For GaIn3Te2S2 (F222), the aim is to find the pressure at which the lattice parameter a becomes 6.93 Å, within 0.01 Å. This was done with MACE-MPA-0, using MACE 0.3.16. Keep in mind that we can run it at 0, 1.5, 3, 4.5 and 6 GPa, and at no other setting.

At 0 GPa, the first calculation gave 7.04 Å. Up to now the value is too high. It is known that pressure usually shortens the lattice parameters. Following that, the search moves on to 1.5 GPa, where the result is 7.00 Å. Going by a straight line through the last two points, the target should be reached near 4.1 GPa. The nearest available setting, 4.5 GPa, gave 6.95 Å. A linear estimate from the last two runs gives about 5.7 GPa. The next run was therefore at 6 GPa, the nearest available setting, with a result of 6.93 Å. That meets the target within the tolerance, so there was no need to go further. In all, the search used four runs.

Here are all the runs described above, in the order I made them.

```
pressure (GPa)  a (Å)
0                7.04
1.5              7.00
4.5              6.95
6                6.93
```